At what biaxial strain in the (10-10) plane does the mean nearest-neighbour distance of CdHgS2 (R3m) come to 2.5563 Å, within 0.0008 Å? Calculations with r2SCAN in the unnamed code will settle this. It is worth stating the constraint explicitly: the only settings available for runs are -0.75, 0, +0.75 and +1.5 %.

Starting at +1.5 %, we find 2.5608 Å. The value so far is too high. Since stretching a crystal usually moves its atoms apart, the next setting should lie on the side this indicates, and so we take 0 %, which gives 2.5516 Å.

The straight line through the two most recent results crosses the target close to +0.77 %. So we run at +0.75 %, the nearest setting, and get 2.5561 Å. This result is within the tolerance, so the search is finished.

In order of execution, the runs discussed so far are summarised below.

```
strain (%)  mean nearest-neighbour distance (Å)
1.5                                      2.5608
0                                        2.5516
0.75                                     2.5561
```